Finding the share of In replaced by Al that gives GaIn2Sb3 (Cc) the mean nearest-neighbour distance we want

At what share of In replaced by Al does the mean nearest-neighbour distance of GaIn2Sb3 (Cc) reach 2.7496 Å, to within 0.0030 Å? In this example we answer that question with PBE calculations in VASP. You cannot pick any setting you like, though. A run can be carried out at 0, 25, 50, 75 and 100 % only.

At 50 %, the first run comes out at 2.7166 Å. That is too low, and a single run cannot tell us which way to go, so we make a second run at 100 %. It gives 2.6903 Å.

The result moved away from the target, so we turn round and try 0 %, which gives 2.7499 Å. This lies within the tolerance, so the search is finished after three runs. Interpolating between the runs we have made, exactly 2.7496 Å corresponds to about 0.5 %.